This section looks for the biaxial strain in the (001) plane at which the minimum direct gap of TiPbO4 (Cmmm) comes to 0.88 eV (to within 0.02 eV). The calculations use PBEsol in GPAW 26.7.0. The calculations use structures that had previously been relaxed with LDA. Only the settings -1.2, 0, +1.2 and +2.4 % are available for calculation.

At 0 %, the starting point, the result is 0.93 eV. The value is too high. A single run cannot tell us in which direction to move, so we try −1.2 % next, which gives 1.02 eV.

A linear estimate from the last two runs puts the target at roughly +0.7 %. We therefore run at +1.2 %, the closest available setting, and obtain 0.85 eV. The search ends without a setting that fits. Between 0 % and +1.2 %, which sit next to each other among the available settings, the results bracket 0.88 eV but both miss the tolerance. The nearer one is +1.2 %, giving 0.85 eV, and a straight-line estimate places the target at about +0.8 %.